This search concerns Ga2TeSe (P-6m2): which pressure gives a minimum direct gap of 0.78 eV, within 0.01 eV? Each run is an r2SCAN calculation in VASP 6.6.1. These calculations start from structures that had already been relaxed with PBE+D3(BJ). Only the settings 0, 1, 2 and 4 GPa are available, so the search is limited to these values.

First setting: 0 GPa. Result: 0.54 eV.

The value from the first run, made at the extreme setting, is too low. With only one direction left, we take 2 GPa next. The result is 0.63 eV.

Right direction, but still short. Going on to 4 GPa gives 0.78 eV.

The value lies within the tolerance of the target, so no further runs are needed.